# Locating a crystal with a specified effective electron mass among crystals that contain zinc

The aim is to find, among 11 crystals that contain zinc, one with an effective electron mass of 0.20 mₑ within 0.01 mₑ. Candidates are calculated one by one using TASK in GPAW 26.7.0. Before these calculations, all structures had been relaxed with PBEsol. For reference, the table below lists the minimum direct gap of every candidate, taken from earlier calculations.

| candidate | structure | minimum direct gap (eV) |
|---|---|---|
| Zn6Te5Se | P3m1 | 2.023 |
| MgZn2S3 | P3m1 | 4.088 |
| ZnBeCdTe3 | P3m1 | 2.489 |
| MgZnSe2 | R3m | 3.298 |
| Zn2Cd2SeS3 | P3m1 | 2.732 |
| ZnS | zinc blende | 3.892 |
| MgZn2Te3 | P3m1 | 2.781 |
| Zn2TeSe | P3m1 | 1.878 |
| ZnCd2SeS2 | Imm2 | 2.624 |
| ZnHgS2 | P3m1 | 1.680 |
| Zn2TeS | P-4m2 | 2.273 |

Among crystals that contain zinc, a larger minimum direct gap has mostly gone with a larger effective electron mass in earlier results. The search uses this to decide which candidate to try. First, ZnS is calculated, giving 0.24 mₑ. As the value exceeds the target, a crystal with a smaller minimum direct gap is chosen next. This is MgZn2Te3, at 2.781 eV, and the result is 0.17 mₑ. From the last two results, a linear estimate places the target at about 3.257 eV in minimum direct gap. Among those left, MgZnSe2 is nearest, with 3.298 eV, and returns 0.20 mₑ. This is the crystal the search was looking for, so it ends here.